# Pressure required for a target lattice parameter b in SrYIr4C4 (F222)

The question here is at which pressure the lattice parameter b of SrYIr4C4 (F222) reaches 9.2959 Å, within 0.0060 Å. Calculations with PBEsol in VASP 6.6.1 are used to answer it. Only the settings 0, 2, 4, 6 and 8 GPa can be used for the calculations.

Starting at 8 GPa, the calculation gives 9.2101 Å. The value so far is too low. Since pressure usually shortens the lattice parameters, the next run moves to 4 GPa, which gives 9.2652 Å. A straight line through the last two runs reaches the target at about 1.8 GPa. The nearest available setting is 2 GPa, which gives 9.2945 Å. With this result inside the tolerance, the search for 9.2959 Å is complete after three runs.